We sought the biaxial strain in the (010) plane at which the volume per atom of GaFe4Os2Sn (Amm2) reaches 13.34 Å³ within 0.03 Å³, using PBEsol calculations in GPAW. Calculations are available only at the following settings: -2.4, -1.2, 0, +1.2 and +2.4 %.

The first setting, -1.2 %, gives a value of 13.18 Å³. Because stretching a crystal usually gives it more volume, a value that is too low indicates on which side the target lies. The next run was therefore made at 0 % and yielded 13.34 Å³. The search concludes at 0 %, whose value of 13.34 Å³ meets the target.